The question is which of 16 crystals that contain zinc reaches a band gap of 0.8 eV within 0.2 eV. Each candidate gets its own HSE06 calculation in VASP. The geometries come from an earlier relaxation with r2SCAN. I already have the mean atomic mass for all candidates, as follows.

| candidate | mean atomic mass (u) |
|---|---|
| Zn2TeS (P3m1) | 73 |
| ZnBeTe2 (P3m1) | 82 |
| ZnPbSe2 (Pmn2_1) | 108 |
| Zn2SnPbSb2As2 (Fmm2) | 106 |
| Cu2ZnSnSe4 (I-4) | 78 |
| Zn5Te4Se (I-4m2) | 92 |
| ZnAlNO (Pmc2_1) | 31 |
| TiZnF6 (R-3) | 28 |
| ZnPbS2 (P4mm) | 84 |
| ZnBeS2 (P-4m2) | 35 |
| ZnCuAgSnTe4 (Aem2) | 108 |
| ZnSnN2 (R3m) | 53 |
| MgZnO2 (P-6m2) | 30 |
| ZnCd3O4 (Cmmm) | 58 |
| Zn3CdSeS3 (R3m) | 60 |
| Zn3BeSe4 (P-43m) | 65 |

Among crystals that contain zinc, a higher mean atomic mass has mostly gone with a smaller band gap in earlier results, so I let that guide which candidate to try.

My first calculation is for Zn2TeS. The result is 1.2 eV. Too high, so I move to a higher mean atomic mass and pick Cu2ZnSnSe4 (78 u). The result is 0.8 eV. This crystal meets the target within the tolerance, and I stopped after two runs.